The change in volume per atom of In2Au (antifluorite) should come to −3.62 %, within 0.20 %. I searched for the pressure that does this, using PBEsol in Quantum ESPRESSO 7.5. We can only run it at 1, 2, 3 and 4 GPa.

The starting point was 2 GPa, which gave −2.44 %.

That is too high. One run doesn't tell which way to go, so I ran a second one at 4 GPa. It gave −4.59 %.

Drawing a straight line through the last two points gives about 3.1 GPa. The closest I could run was 3 GPa, which gave −3.55 %.

This lies within the tolerance of the target. The search took three runs.